### Adjusting biaxial strain in the (111) plane to reach a target density for BaCaTi2O6 (Fm-3m)

Which biaxial strain in the (111) plane gives BaCaTi2O6 (Fm-3m) a density of 5.166 g/cm³, within 0.010 g/cm³? Each run is an r2SCAN+SOC calculation in the unnamed plane-wave code. Only the settings -1.5, -0.75, 0, +0.75 and +1.5 % are open for runs.

At 0 % the calculation gives 5.056 g/cm³.

Current value: too low. It is known that stretching a crystal usually lowers its density. This points to -1.5 % as the next setting, and it gives 5.163 g/cm³. That lies close enough to the target of 5.166 g/cm³, and the search stops here after two runs.